Using the unnamed code with r2SCAN, we looked for the pressure at which LaNbAlPbO6 (F-43m) attains a density of 7.845 g/cm³, accepting results within 0.040 g/cm³. Runs are available at 0, 5, 10 and 20 GPa and at no other settings.

Our first calculation was done at 0 GPa. It yields 7.722 g/cm³.

The value so far is too low. Since pressure raises the density, the next run moved to 5 GPa, which gave 7.912 g/cm³.

We could not find a setting within the tolerance of the target. The neighbouring settings 0 GPa and 5 GPa give results on either side of 7.845 g/cm³, and 5 GPa is the closer one at 7.912 g/cm³. A linear estimate between them reaches the target near 3.2 GPa.